### Finding the biaxial strain in its plane that gives In3Se2S (single layer) a chosen mean nearest-neighbour distance

The question here is which biaxial strain in its plane sets the mean nearest-neighbour distance of In3Se2S (single layer) to 2.6094 Å, within 0.0007 Å, and we answer it with r2SCAN calculations in VASP. Calculations are possible at 0, +0.5, +1 and +1.5 % and at no intermediate or further settings.

We start at 0 % and obtain 2.5999 Å. The current result is too low. It is known that stretching a crystal usually moves its atoms apart. The search accordingly steps to +1 %, where the value becomes 2.6096 Å.

The value falls within the tolerance, and the search concludes here. Between the runs, the value of exactly 2.6094 Å corresponds to about +0.979 %.